Which of 13 crystals of 5 elements has a volume per atom of 18.55 Å³, within 0.50 Å³? The candidates were calculated one at a time with SevenNet-0+D3(BJ) in SevenNet 0.13.0 to answer this.

For every candidate, the table below gives the mean atomic mass, which was known beforehand.

| candidate | structure | mean atomic mass (u) |
|---|---|---|
| Sr2CaGa3Ge3H3 | R3 | 54 |
| BaSrZrHfO6 | F-43m | 59 |
| Zn2BeCdTe2Se2 | Cmm2 | 83 |
| AlGaIn2AsP3 | Pmm2 | 62 |
| Al3GaSbAs2P | Amm2 | 57 |
| KLaHfTiO6 | Pmm2 | 50 |
| SrHfTiPbO6 | I-4 | 62 |
| AlGa2InSbAs3 | P3m1 | 78 |
| BaLi2MgP2O8 | P-3m1 | 26 |
| BaSrTiSnO6 | F-43m | 49 |
| BaSrZrSnO6 | P4_2/mmc | 53 |
| HfTiBrN2Cl | Pm | 62 |
| BaSrZrSnO6 | P4/nmm | 53 |

Since earlier results for crystals of 5 elements mostly pair a higher mean atomic mass with a larger volume per atom, candidates were chosen with this in mind. Starting with BaSrZrSnO6 (P4_2/mmc), the calculation yields 14.41 Å³. Since the result lies below the target, the next candidate has a higher mean atomic mass. It is AlGaIn2AsP3, at 62 u, and it gives 23.30 Å³. A linear estimate based on the last two results suggests a mean atomic mass of about 57 u. The nearest remaining candidate is Al3GaSbAs2P, at 57 u, with a result of 23.22 Å³. Since the result lies above the target, the next candidate has a lower mean atomic mass. It is Sr2CaGa3Ge3H3, at 54 u, and it gives 18.06 Å³. The value is close enough to 18.55 Å³ to identify this crystal as the one sought, after four runs.